Among 11 crystals that contain chlorine, one with a volume per atom within 0.700 Å³ of 26.490 Å³ is sought. Calculations are performed with rev-vdW-DF2 in VASP 6.6.1 for a single candidate at a time. The mean atomic mass of each candidate is already known and is listed below.

\begin{tabular}{lrr}
\hline
candidate & structure & mean atomic mass (u) \\
\hline
PbHClO & C2/m & 64.9 \\
GePbI2Cl2 & R-3m & 100.8 \\
Sn4AsS2Cl & Pm & 81.2 \\
In2PCl & P-6m2 & 74.0 \\
BiSCl & P6\_3mc & 92.2 \\
InTlGeI3Cl3 & R3m & 97.7 \\
GeSnCl2O2 & P4mm & 49.0 \\
MnH4S2Cl2 & C2/m & 21.6 \\
CuSn2SbCl8 & P4mm & 58.9 \\
FeCl2 & C2/m & 42.2 \\
AuBNCl & P3m1 & 64.3 \\
\hline
\end{tabular}

For crystals that contain chlorine, earlier results indicate that the volume per atom is mostly larger where the mean atomic mass is higher. This trend is used to choose the next candidate.

The first candidate is MnH4S2Cl2, with a calculated volume per atom of 16.406 Å³. As the result falls short of the target, the next candidate should have a higher mean atomic mass. CuSn2SbCl8, at 58.9 u, is chosen and yields 26.901 Å³. It is thus the crystal that was sought, and the search ends here.